Calculations with PBEsol in VASP are used to find the share of Zn replaced by Mg at which ZnF2 (rutile) has a lattice parameter a of 4.6972 Å. A deviation of up to 0.0050 Å is accepted. Only 0, 25, 50, 75 and 100 % are possible as settings for the runs.

The search starts at 0 %. The result is 4.7205 Å. The first run used a setting at one end of the range, and its result was too high. Only settings on one side of it remain. The next run uses 50 % and gives 4.6740 Å. A straight line through the last two points crosses the target at about 25 %. Of the available settings, 25 % is nearest. It gives 4.6977 Å. This is within the tolerance, and the search ends after three runs.